The strain normal to the plane of TaNb3S8 (P2/m) as a function of biaxial strain in the (001) plane

We seek the biaxial strain in the (001) plane that brings the strain normal to the plane of TaNb3S8 (P2/m) to 0.62 %. The tolerance is 0.07 %. Calculations use PBE+D3(BJ) in VASP 6.6.1. Calculations are available only at -2, -1, +1 and +2 %.

The search begins at +1 %, with a result of -0.39 %. So far the value is too low. The next setting is -2 %, chosen because a crystal that is stretched in a plane usually gets thinner across it. It gives 0.64 %. The result lies within the tolerance. The search ends after two runs. Interpolated, the setting for exactly 0.62 % is about -1.94 %.